### Locating the share of Al replaced by Sn at which Al5GaN6 (Cm) attains a given lattice parameter b

Using CHGNet 0.3.0 in the chgnet package, we determined the share of Al replaced by Sn required for the lattice parameter b of Al5GaN6 (Cm) to equal 3.186 Å within 0.003 Å. Runs are available at 0, 6.67, 10 and 20 % and at no other settings.

An initial calculation at 6.67 % returned 3.171 Å.

The result lies below the target. To establish the trend, a second point was calculated at 10 %, giving 3.184 Å.

The result is within the tolerance, and no further runs were needed. In total the search took two runs.